# Selecting from crystals that contain nitrogen by minimum direct gap

The search covers 9 crystals that contain nitrogen. Sought: a minimum direct gap of 4.819 eV within 0.080 eV, calculated with r2SCANh in VASP, one candidate per run. Before these calculations, each structure was relaxed with PBEsol.

The table gives the known mean atomic mass of each candidate.

\begin{tabular}{lrr}
\hline
candidate & structure & mean atomic mass (u) \\
\hline
ScAl2InN4 & P-42m & 33.7 \\
Si3N4 & Fd-3m & 20.0 \\
Al2InN3 & P3m1 & 35.1 \\
YAl2N3 & P3m1 & 30.8 \\
Ga3AlN4 & P3m1 & 36.5 \\
ScN & P6\_3/mmc & 29.5 \\
ScInN2 & P-6m2 & 46.9 \\
CaZn2N2 & P-3m1 & 39.8 \\
AlIn3N4 & P3m1 & 53.4 \\
\hline
\end{tabular}

Among crystals that contain nitrogen, those with a higher mean atomic mass have mostly had a smaller minimum direct gap in earlier results. The choice follows this trend. First candidate: Ga3AlN4, with a minimum direct gap of 3.545 eV. A lower mean atomic mass should raise the result. Candidate ScN (29.5 u) gives 2.208 eV. Contrary to the expected trend, ScN ends up further from the target. The mean atomic mass does not account for everything. Since the value is below the target, Si3N4 follows, with its lower mean atomic mass of 20.0 u. It gives 4.785 eV. This crystal is the one sought. Search complete.